**Target band gap among films that contain indium**

Which of 10 films that contain indium has a band gap of 0.37 eV, within 0.04 eV? Candidates are calculated one at a time with PBEsol in VASP.

The mean nearest-neighbour distance of every candidate is known from earlier calculations and is listed below.

| candidate | crystal structure | film | mean nearest-neighbour distance (Å) |
|---|---|---|---|
| AlIn3Pt2(010) | Cmmm | 6.3 Å | 2.60 |
| Ga3InAs2P2(010) | Cm | 10.0 Å | 2.39 |
| MgGaIn2(110) | I-4m2 | 6.6 Å | 3.04 |
| In2PBr(100) | Pmn2_1 | 6.2 Å | 2.70 |
| In2AsN(11-20) | P3m1 | 7.7 Å | 2.24 |
| GaIn4Sb2P3(11-20) | R3m | 6.4 Å | 2.55 |
| Ga2In3P5(100) | C2 | 9.0 Å | 2.42 |
| Li3Al2Ga2In(110) | – | 9 Å, In at the surface | 2.68 |
| In2Se3(110) | Imm2 | 3.9 Å | 2.51 |
| In3AuSn(010) | Cm | 7.0 Å | 2.92 |

For films that contain indium, the band gap is mostly smaller where the mean nearest-neighbour distance is larger, according to earlier results. The next candidate is chosen on this basis.

Run 1: Li3Al2Ga2In(110), giving 0.00 eV. The result lies below the target, so the search moves to a smaller mean nearest-neighbour distance. In2Se3(110), at 2.51 Å, gives 1.72 eV. A straight line through the last two results puts the target at a mean nearest-neighbour distance of about 2.64 Å. Of the remaining candidates, AlIn3Pt2(010) comes nearest (2.60 Å) and gives 0.00 eV. The last two results give a linear estimate of about 2.58 Å for the mean nearest-neighbour distance, so GaIn4Sb2P3(11-20), at 2.55 Å, is next. It gives 0.36 eV. The crystal therefore meets the target 0.37 eV, which completes the search.